Finding the pressure that gives TaSi (P6_3/mmc) the wanted maximum zone-centre phonon frequency without LO shift

The question here is at which pressure the maximum zone-centre phonon frequency without LO shift of TaSi (P6_3/mmc) reaches 482.25 cm⁻¹, within 0.80 cm⁻¹. We answer it with LDA calculations in GPAW. Only a fixed set of settings is available for runs, namely 0, 1.5, 3 and 4.5 GPa.

At 0 GPa, the first calculation gives 471.68 cm⁻¹. With the first run at one end of the range and its value too low, the remaining choices all lie on one side. Running 1.5 GPa gives 477.33 cm⁻¹. Drawing a straight line through the last two results puts the target near 2.8 GPa. We run the closest setting, 3 GPa, and get 482.67 cm⁻¹. This is close enough to the target of 482.25 cm⁻¹, which ends the search after three runs.